The aim was to find which of 12 nitrogen-doped crystals had a gap between filled and empty levels of 0.932 eV, within 0.040 eV. The gap between filled and empty levels was calculated with PBEsol in the unnamed code, one candidate at a time.

The change in volume per atom of each candidate was known from earlier calculations and is listed in the table below.

```json
[
  {"candidate": "SiGeO4", "crystal structure": "P2_1", "defect": "N-doped, cell of 24 atoms", "change in volume (%)": 0.6},
  {"candidate": "WPbO4", "crystal structure": "I4_1/a", "defect": "N-doped, cell of 24 atoms", "change in volume (%)": -1.8},
  {"candidate": "LiNbO3", "crystal structure": "R3c", "defect": "N-doped, cell of 40 atoms", "change in volume (%)": 0.5},
  {"candidate": "Na2SO4", "crystal structure": "Fddd", "defect": "N-doped, cell of 28 atoms", "change in volume (%)": 1.1},
  {"candidate": "Al2Ga2GeO8", "crystal structure": "C2/m", "defect": "N-doped, cell of 26 atoms", "change in volume (%)": 0.9},
  {"candidate": "Si2CO6", "crystal structure": "C2", "defect": "N-doped, cell of 54 atoms", "change in volume (%)": 1.3},
  {"candidate": "Li3AsO4", "crystal structure": "Pmn2_1", "defect": "N-doped, cell of 32 atoms", "change in volume (%)": 0.9},
  {"candidate": "Ni3TeO6", "crystal structure": "R3", "defect": "N-doped, cell of 40 atoms", "change in volume (%)": -0.4},
  {"candidate": "SnO2", "crystal structure": "I4_1/amd", "defect": "N-doped, cell of 30 atoms", "change in volume (%)": 0.7},
  {"candidate": "CaCO3", "crystal structure": "R-3c", "defect": "N-doped, cell of 40 atoms", "change in volume (%)": 0.6},
  {"candidate": "CaFe2Si4O12", "crystal structure": "C2", "defect": "N-doped, cell of 38 atoms", "change in volume (%)": -2.3},
  {"candidate": "Cd5SeS4", "crystal structure": "R3m", "defect": "N-doped, cell of 30 atoms", "change in volume (%)": -3.1}
]
```

Earlier results for nitrogen-doped crystals had shown that those with a larger change in volume per atom mostly had a larger gap between filled and empty levels. This guided the choice of candidates.

1. Calculation began with N-doped LiNbO3, whose gap between filled and empty levels came out at 0.336 eV.
2. Since the value was below the target, the search moved to a larger change in volume per atom with N-doped Na2SO4, at 1.1 %, which gave 0.591 eV.
3. A result that low called for a larger change in volume per atom. The next candidate, N-doped Si2CO6, with a change in volume per atom of 1.3 %, gave 0.945 eV.

With this result, the crystal that had been sought was found after three runs.